The target is a lattice parameter c of 5.4367 Å for SrSc2HfO6 (Imm2), to within 0.0050 Å. The setting varied is pressure, and each run uses PBEsol in the unnamed code. Of all possible settings, only 0, 4, 8 and 16 GPa are covered by calculations.

The search begins at 8 GPa, with a result of 5.4281 Å. So far the result is too low, and pressure usually shortens the lattice parameters. The search therefore moves to 0 GPa, which gives 5.4770 Å. With the target bracketed by 0 GPa and 8 GPa, a run at 4 GPa follows and yields 5.4507 Å. The target of 5.4367 Å lies between the results for the neighbouring settings 4 GPa and 8 GPa, but neither result is within the tolerance. The closest is 8 GPa, with 5.4281 Å. A straight line between the two results reaches the target at about 6.5 GPa.